This section searches 13 films that contain aluminium for an ionisation energy of 6.05 eV ± 0.20 eV. Calculations use PBE in CP2K, one candidate at a time. Structure relaxation was carried out with LDA prior to the calculations reported here. Table: band gap per candidate, from earlier calculations.

| candidate | crystal structure | film | band gap (eV) |
|---|---|---|---|
| NbAlO4(010) | Cmmm | 12.9 Å | 1.538 |
| YScAl2N4(110) | – | 8 Å, Y at the surface | 0.299 |
| Li3AlGa2O6(100) | C2/m | 12.9 Å | 2.231 |
| Al2InBSb4(11-20) | R3m | 4.2 Å | 1.266 |
| GaAlSb2(11-20) | R3m | 4.3 Å | 1.231 |
| GaAlP2(11-20) | P3m1 | 7.6 Å | 1.838 |
| AlGaInN3(001) | P2_1 | 14.6 Å | 1.752 |
| AlN(10-10) | wurtzite | 10.7 Å | 2.824 |
| LuScAl2N4(110) | – | 8 Å, Lu at the surface | 0.664 |
| Al2Ga3As2P3(11-20) | R3m | 5.8 Å | 0.315 |
| Ga3AlN4(010) | Cm | 4.7 Å | 1.556 |
| ScZnAlO4(11-20) | R3m | 6.4 Å | 3.322 |
| ScAl2GaN4(110) | – | 8 Å, Ga at the surface | 1.229 |

The choice of the next candidate follows a trend seen in earlier results for films that contain aluminium: a larger band gap mostly comes with a higher ionisation energy. For AlN(10-10), the first candidate, the calculation gives 5.67 eV. Since the value is below the target, ScZnAlO4(11-20) is chosen for its larger band gap (3.322 eV). Result: 6.02 eV. Search complete: this crystal meets 6.05 eV.